For InWO4 (Cmmm), the question is which biaxial strain in the (001) plane brings the volume per atom to 12.04 Å³, within 0.02 Å³. Runs with PET-MAD-S 1.6 in UPET 0.3.1 settle it. Only a discrete set of settings can be examined here, namely 0, +1, +2 and +3 %.

The first run, at 0 %, gives 11.91 Å³.

The value so far is too low. Since stretching a crystal usually gives it more volume, the next setting lies on the side that corrects this, and it is +1 %. It gives 12.05 Å³.

With this result inside the tolerance, the search is complete. It took two runs.

Exactly 12.04 Å³ would lie, by interpolation between the runs, at about +0.93 %.